We want to know at which biaxial strain in the (0001) plane the mean nearest-neighbour distance of Ni4Pt3SiGe3 (P3m1) comes to 2.418 Å, allowing a deviation of 0.002 Å. Calculations with r2SCAN in VASP 6.6.1 give the answer. Calculations are available at -0.8, 0, +0.8 and +1.6 % and at no other settings.

The search begins with a run at 0 %, which gives 2.405 Å. At this point the value is too low. It is known that stretching a crystal usually moves its atoms apart, so the search moves to +0.8 %. The result there is 2.417 Å. That is close enough to 2.418 Å, and no further runs are needed.